A target formation energy among crystals of four elements

Using r2SCAN in GPAW, we go through 13 crystals of four elements one at a time, looking for a formation energy of -1.5687 eV/atom within 0.1000 eV/atom.

Earlier calculations give us the mean nearest-neighbour distance of every candidate, listed below.

```
candidate           mean nearest-neighbour distance (Å)
CoCuRhIr (P3m1)                                    2.58
NaLiMg2F6 (Amm2)                                   2.01
Mg2AlCuTe4 (I-42m)                                 2.67
Sr2NbPbO6 (P4/mmm)                                 2.21
CoCu2GeTe4 (I-42m)                                 2.56
Ga3InSbAs3 (Cm)                                    2.51
Sc2PbB2O7 (R32)                                    1.60
NiIr3Si3Ge (Pm)                                    2.40
Ba2TiSnO6 (P4/mmm)                                 2.18
BaSrCu4O4 (I-4m2)                                  1.98
TaAl2W3Mo2 (C2)                                    2.57
MgAg2GeSe4 (I-42m)                                 2.48
ScCdSbS (R3m)                                      2.59
```

Earlier results give a guide for crystals of four elements: when the mean nearest-neighbour distance is larger, the formation energy is mostly higher as well.

Our first calculation, for NaLiMg2F6, gives -3.4664 eV/atom.

Below the target, so we choose Ga3InSbAs3, whose mean nearest-neighbour distance of 2.51 Å is larger, and obtain -0.3706 eV/atom.

The last two results, joined by a straight line, suggest a mean nearest-neighbour distance of about 2.32 Å. Nearest among the rest is NiIr3Si3Ge with 2.40 Å, and it comes out at -0.5824 eV/atom.

The value is too high. Going to a smaller mean nearest-neighbour distance, the next candidate is Ba2TiSnO6 at 2.18 Å, giving -2.9080 eV/atom.

Drawing a straight line through the two latest results, we expect the target near a mean nearest-neighbour distance of 2.31 Å. We take Sr2NbPbO6 (2.21 Å) and get -2.4989 eV/atom.

Let's close this search. Our rule and the runs so far tell us the right crystal should sit between 2.21 Å and 2.40 Å in mean nearest-neighbour distance. There is no remaining candidate in that interval. Of everything we computed, Sr2NbPbO6 came closest, with -2.4989 eV/atom.